Looking through crystals of the Cu3Au type for a given transverse speed of sound

I used EAM in LAMMPS to find which of 15 crystals of the Cu3Au type reaches a transverse speed of sound of 2.625 km/s. The tolerance was 0.060 km/s, and each run covered one candidate. This table lists the known mean atomic mass of every candidate.

| candidate | mean atomic mass (u) |
|---|---|
| FeAu3 | 161.7 |
| AgPt3 | 173.3 |
| AlPb3 | 162.1 |
| CoPt3 | 161.0 |
| Pd3Pt | 128.6 |
| Au3Pb | 199.5 |
| CoPd3 | 94.5 |
| FePd3 | 93.8 |
| Fe3Au | 91.1 |
| CoCu3 | 62.4 |
| Al3Ni | 34.9 |
| MgAg3 | 87.0 |
| Co3Cu | 60.1 |
| CoAg3 | 95.6 |
| Co3Ag | 71.2 |

Earlier results for crystals of the Cu3Au type show that those with a higher mean atomic mass mostly have a lower transverse speed of sound. I used that to choose among the candidates.

1. The first candidate is FePd3. Its transverse speed of sound comes out as 2.299 km/s.
2. This falls short. Co3Ag has a lower mean atomic mass, 71.2 u, so I tried it next. It gives 2.404 km/s.
3. The result is below the target. I moved to a crystal with a lower mean atomic mass, CoCu3 with 62.4 u. It comes out at 2.503 km/s.
4. That is too low. So the next candidate has a lower mean atomic mass: Co3Cu, at 60.1 u. It gives 2.646 km/s.

This is the one. The search among the crystals stops here.